Among 10 crystals of space group R-3m, a crystal with a band gap of 2.67 eV is sought, within a tolerance of 0.10 eV. Each candidate is calculated in turn, with WC in Quantum ESPRESSO 7.5. The geometries were not relaxed in these calculations but taken from an earlier relaxation with r2SCAN. The mean atomic mass is already known for every candidate and is listed below.

```
candidate	mean atomic mass (u)
Zn2Al3InO8	32.47
Zr3NbC4	51.83
Al6O	25.41
Sr2N	63.08
CdGeN2	53.26
Zr3N4	47.10
Sc3AlCd2O8	36.76
TiVGe2	61.02
Sc3Zn2AlO8	30.04
CdCN2	38.11
```

For crystals of space group R-3m, previous results indicate that the band gap is mostly smaller when the mean atomic mass is higher. This is used to order the candidates. For TiVGe2, the first candidate, the calculation gave 0.00 eV. The value lies below the target. The next calculation was for Zn2Al3InO8, which has a lower mean atomic mass (32.47 u), and the result was 2.70 eV. This identifies the crystal in question, and no further candidates were examined.